Here we search for the pressure that gives TiCo2IrSi4 (Pm) a lattice parameter b of 3.650 Å, within 0.004 Å, using PBEsol in VASP. Only the settings 0, 4, 8, 12 and 16 GPa are available for runs.

A first run at 4 GPa gives 3.660 Å. The current value is too high. Since pressure usually shortens the lattice parameters, we choose 8 GPa, and the result is 3.642 Å. Neither 4 GPa nor 8 GPa lands within the tolerance, although their results lie on either side of 3.650 Å. Of the two, 8 GPa comes closest, with 3.642 Å. Linear interpolation suggests the target would be met at about 6.2 GPa.